Goal: an elastic constant C44 of 44 GPa, within 4 GPa. Candidates: 13 crystals with the Heusler structure. Method: PBEsol in GPAW 26.7.0, one candidate per run. From earlier calculations, the mean nearest-neighbour distance of each candidate is known:

```
candidate  mean nearest-neighbour distance (Å)
HfRu2Sn                                   2.76
CuAg2Sn                                   2.81
LiAlAg2                                   2.71
LaMg2Ag                                   3.10
Mn2FeCo                                   2.42
TiCo2Sn                                   2.60
LiAg2Ge                                   2.73
MnGaNi2                                   2.48
Zn2AgAu                                   2.70
FeCoPt2                                   2.59
AlOs2Mo                                   2.64
AlRu2W                                    2.63
MgNi2Sn                                   2.64
```

Earlier results for crystals with the Heusler structure give a useful rule. A larger mean nearest-neighbour distance mostly comes with a lower elastic constant C44. So the mean nearest-neighbour distance guides the choice.

The search begins with AlOs2Mo, which gives 148 GPa.

Above the target. Next candidate: LaMg2Ag, with a larger mean nearest-neighbour distance of 3.10 Å. Result: 20 GPa.

This is too low. So the next crystal should have a smaller mean nearest-neighbour distance. We take HfRu2Sn, with mean nearest-neighbour distance 2.76 Å. It gives 119 GPa.

Too high. We move to a larger mean nearest-neighbour distance and pick CuAg2Sn, whose mean nearest-neighbour distance is 2.81 Å. This gives 43 GPa.

So this is the crystal we were looking for.